One at a time, 9 crystals of two elements are calculated with SG4 in VASP until one has a Debye temperature of 788 K, within 30 K.

From earlier calculations, the candidates have the following values of volume per atom.

```
candidate     structure  volume per atom (Å³)
TeO3               R-3c                 11.69
Be2C       antifluorite                  6.66
HgS         zinc blende                 25.50
ReO3          ReO3 type                 13.37
SnO2               Pbca                 12.76
HgSe        zinc blende                 29.01
SnO2             rutile                 12.21
WMo3              Fm-3m                 15.46
SnO2           I4_1/amd                 13.79
```

In earlier results for crystals of two elements, the Debye temperature was mostly lower where the volume per atom was larger. This rule, limited to crystals of two elements, informs the selection.

Starting with HgSe, the result is 145 K. Too low. The next candidate should have a smaller volume per atom, so SnO2 (I4_1/amd) (13.79 Å³) is tried. It gives 402 K. Since the value is too low, Be2C is chosen for its smaller volume per atom of 6.66 Å³. Its result is 1690 K. A straight line through the last two results puts the target at a volume per atom of about 11.65 Å³. Of those left, TeO3 comes nearest (11.69 Å³) and gives 579 K. Nothing suitable turned up in four runs. The guiding rule, applied to the results to date, places the volume per atom between 6.66 Å³ and 11.69 Å³. No untested candidate lies in that interval. The closest value was that of TeO3, at 579 K.